The aim is to find the pressure at which the lattice parameter a of MnRuAs (P-62m) reaches 6.3960 Å, within 0.0030 Å. Calculations with PBEsol in VASP 6.6.1 are used. The available settings are limited to 0, 1.5, 3, 4.5 and 6 GPa.

A first run at 0 GPa gives 6.4404 Å. The current value is too high, and pressure usually shortens the lattice parameters. The search therefore moves to 3 GPa, which yields 6.4116 Å. Fitting a straight line to the last two runs puts the target near 4.6 GPa. At 4.5 GPa, the nearest available setting, the result is 6.3980 Å. This lies within the tolerance, and the search is complete.